For Li2Se (antifluorite), we want the share of Li replaced by Na at which its refractive index equals 1.992 within 0.004. Runs with PBE in the unnamed plane-wave code settle this. Calculations were possible only at 0, 37.5, 50, 87.5 and 100 %.

The first run, at 100 %, gives 1.980. With the first run at an extreme setting and its value too low, every remaining setting lies on one side of it. Of these, we take 50 % next, and it gives 2.017. Drawing a straight line through the last two results, we expect the target at about 84 %. The nearest setting we can use is 87.5 %. It gives 1.991. The result is within the tolerance, so the search is complete after three runs in total.

The table below lists all the runs described above, in the order in which they were made.

```
share replaced (%)	long-wavelength refractive index
100	1.980
50	2.017
87.5	1.991
```